Here we go through 9 crystals of three elements, calculating the band gap of one at a time with revPBE in Quantum ESPRESSO, until one reaches 2.04 eV within 0.08 eV. The structures used here come from an earlier relaxation with PBEsol.

The known mean atomic mass of each candidate is given in the following table.

| candidate | structure | mean atomic mass (u) |
|---|---|---|
| Fe8Co3Ni | Pm-3m | 56.85 |
| CoPdGe2 | P2_1 | 77.65 |
| Ga4AsN3 | P-43m | 49.48 |
| Mg3ZnO4 | R-3m | 25.29 |
| AlCuO2 | P6_3/mmc | 30.63 |
| Mg2Zn3O5 | Imm2 | 32.47 |
| HfTi3O8 | Cmmm | 37.51 |
| SrPt2As2 | P4/nmm | 125.52 |
| Al4AsP3 | R3m | 34.47 |

Earlier work on crystals of three elements shows that their band gaps mostly fall as their mean atomic masses grow, so the mean atomic mass of a candidate is a fair guide to its band gap.

First we calculate Mg3ZnO4 and obtain 3.49 eV.

This is too high, so we go to a crystal with a higher mean atomic mass: Fe8Co3Ni, whose mean atomic mass is 56.85 u. It gives 0.00 eV.

A straight line through the last two results puts the target at a mean atomic mass of about 38.40 u. Of the crystals left, HfTi3O8 comes nearest, at 37.51 u, and gives 2.08 eV.

The search ends with HfTi3O8, which gives 2.08 eV. This took three runs.